The aim of this numerical experiment is to find, among 14 crystals that contain sulfur, one whose Debye temperature is 320.49 K within 10.00 K. The Debye temperature is calculated with PBEsol in the unnamed plane-wave code, one candidate at a time. Earlier calculations provide the volume per atom for every candidate, and these values are collected in the table below.

| candidate | volume per atom (Å³) |
|---|---|
| BaS (rock salt) | 31.73 |
| Cd3SeS2 (P-3m1) | 20.51 |
| In4SeS3 (Pm) | 23.76 |
| CdHg2S3 (Imm2) | 25.14 |
| Nb4Se3S (P-6m2) | 16.89 |
| ScS (NiAs type) | 17.36 |
| Zn4Te2SeS (P3m1) | 24.27 |
| Mg2SeS (R-3m) | 18.79 |
| Fe2TeSO8F2 (C2) | 12.91 |
| Zn2Hg2TeS3 (P3m1) | 24.15 |
| Sr4TeS3 (Pm-3m) | 29.20 |
| Li3NbS4 (P-43m) | 27.24 |
| Hg3Te2S (P3m1) | 31.34 |
| Ga2Cu2TeS3 (C2) | 20.16 |

Among crystals that contain sulfur, a larger volume per atom has in earlier results mostly gone together with a lower Debye temperature. The search uses this to decide which candidate to try. We begin with Hg3Te2S, and the calculation gives 139.25 K. The result is below the target, so we continue with In4SeS3, a candidate with a smaller volume per atom (23.76 Å³), and obtain 218.20 K. By a straight line through the last two results, the target lies near a volume per atom of 13.94 Å³. Fe2TeSO8F2 comes closest among the rest (12.91 Å³) and gives 394.22 K. From the last two results on a straight line, the target lies at about 17.45 Å³ in volume per atom. The run on ScS (17.36 Å³) gives 548.91 K. For ScS the result departs from the target instead of approaching it, so the volume per atom cannot be all that matters. The search goes on from here. Since the result lies above the target, we turn to a crystal with a larger volume per atom, namely Cd3SeS2 at 20.51 Å³. It gives 283.11 K. The straight line through the last two results hits the target near 20.07 Å³ in volume per atom. Of the crystals left, Ga2Cu2TeS3 is nearest, with 20.16 Å³. It comes out at 317.21 K. With this value inside the tolerance, the crystal sought has been found, and the search ends after six runs.